**Screening films with (11-20) faces by ionisation energy**

Among 12 films with (11-20) faces, we look for one whose ionisation energy is 4.822 eV, to within 0.060 eV. Each candidate is calculated in turn with PBE+D3(BJ), using GPAW. All crystal structures were first relaxed with a different method, namely PBEsol, and then used in these calculations.

We begin from the band gap of the candidates, available from earlier calculations and listed below.

```
candidate,crystal structure,film,band gap (eV)
GaAgTeSe(11-20),P3m1,7.7 Å,1.095
AlGaO3(11-20),R3c,4.9 Å,2.084
Cd2SeS(11-20),R3m,6.3 Å,1.710
BeCdSeS(11-20),R3m,7.7 Å,2.368
K2BrCl(11-20),R-3m,9.0 Å,4.096
In2SbAs(11-20),R3m,4.5 Å,1.356
Ge3Sn(11-20),R3m,"8.3 Å, H-capped",0.843
GaIn2AsN2(11-20),P3m1,3.6 Å,1.597
Al2GaAs2P(11-20),P3m1,7.9 Å,1.127
SiGe2Sn(11-20),R3m,"6.2 Å, H-capped",1.383
AlIn2SbAs2(11-20),P3m1,8.7 Å,0.991
BaPbH6(11-20),R-3m,7.2 Å,0.643
```

Within films with (11-20) faces, earlier results show a larger band gap mostly paired with a higher ionisation energy, and this is what guides the choice here.

The first candidate is GaAgTeSe(11-20), whose ionisation energy comes out as 5.348 eV. Too high. Following the rule of thumb, we choose BaPbH6(11-20), whose band gap of 0.643 eV is smaller, and find 4.779 eV. With this, the crystal that matches the target of 4.822 eV has been found.